## Searching crystals that contain tellurium for a crystal with a wanted mean nearest-neighbour distance

Which of 10 crystals that contain tellurium has a mean nearest-neighbour distance of 2.44 Å, within 0.02 Å? We calculate the mean nearest-neighbour distance one candidate at a time with PBEsol in GPAW.

The mean atomic mass is already known for each candidate and is listed below.

```json
[
  {"candidate": "TlBiTe2 (R-3m)", "mean atomic mass (u)": 167.1},
  {"candidate": "Zn3Cd3Te5Se (P3m1)", "mean atomic mass (u)": 104.2},
  {"candidate": "Hf4TeSe2S5 (Cm)", "mean atomic mass (u)": 96.7},
  {"candidate": "Ga2TeSe2 (P1)", "mean atomic mass (u)": 85.0},
  {"candidate": "Bi4Te3 (C2/m)", "mean atomic mass (u)": 174.1},
  {"candidate": "Cd6Te2Se3S (C2/m)", "mean atomic mass (u)": 99.9},
  {"candidate": "Be2CdTe3 (C222)", "mean atomic mass (u)": 85.5},
  {"candidate": "ZrGeTe4 (Cmc2_1)", "mean atomic mass (u)": 112.4},
  {"candidate": "Cd3TeSeS (Imm2)", "mean atomic mass (u)": 96.0},
  {"candidate": "Ga2In2Te3Se (Pmm2)", "mean atomic mass (u)": 103.9}
]
```

Earlier results for crystals that contain tellurium show that those with a higher mean atomic mass mostly have a larger mean nearest-neighbour distance, which guides our choice among them.

1. Our first calculation, for Bi4Te3, yields 3.09 Å.
2. The value is above the target. The next candidate should have a lower mean atomic mass. Be2CdTe3 has 85.5 u, and it gives 2.53 Å.
3. The result is above the target. Next is Ga2TeSe2, with a lower mean atomic mass of 85.0 u, giving 2.44 Å.

That matches the target of 2.44 Å, so this is the crystal sought.